Calculations with PBEsol in VASP 6.6.1 were used to find, among 12 point defects in crystals that contain nitrogen, one whose defect formation energy is 9.5 eV, within 0.3 eV. One candidate was calculated at a time.

Earlier calculations have already provided the outward shift of the neighbours of every candidate. These values are listed here:

| candidate | crystal structure | defect | mean outward shift of neighbours (Å) |
|---|---|---|---|
| Zr3Ge3N8 | R-3m | Zr vacancy (4-fold site), cell of 27 atoms | 0.269 |
| YAl4GaN6 | Cm | N vacancy (site 1 of 6), cell of 35 atoms | -0.110 |
| MgGeN2 | P3m1 | N vacancy (next to 1 Ge and 3 Mg), cell of 35 atoms | 0.017 |
| GaAlN2 | P3m1 | Al vacancy, cell of 35 atoms | 0.227 |
| AlB2PN2 | Imm2 | P vacancy, cell of 29 atoms | -0.302 |
| Si3Ge2SnN8 | Pm | N vacancy (site 6 of 8), cell of 27 atoms | 0.072 |
| YScN2 | P4/mmm | N vacancy (next to 2 Sc and 4 Y), cell of 31 atoms | 0.066 |
| Hf4CN3 | R-3m | Hf vacancy (next to 3 C and 3 N), cell of 31 atoms | 0.086 |
| Hf2CN | R-3m | Hf vacancy, cell of 27 atoms | 0.112 |
| Al2GaIn3N6 | P31m | Ga-on-Al antisite, cell of 36 atoms | 0.049 |
| HfNb3N4 | Imm2 | Nb-on-Hf antisite, cell of 32 atoms | -0.017 |
| GaAl3N4 | P3m1 | Ga vacancy, +3% biaxial strain in the (0001) plane, cell of 31 atoms | 0.196 |

Among point defects in crystals that contain nitrogen, earlier results indicate that the defect formation energy is mostly higher where the outward shift of the neighbours is larger. This served as a guide in the search.

1. A value of 5.3 eV was obtained for the Hf vacancy in Hf4CN3, the first candidate.
2. To bring the result up, the Al vacancy in GaAlN2 was taken next, as its outward shift of the neighbours of 0.227 Å is larger. It gave 9.4 eV.

The target of 9.5 eV is met within the tolerance, so this crystal is the one that was sought.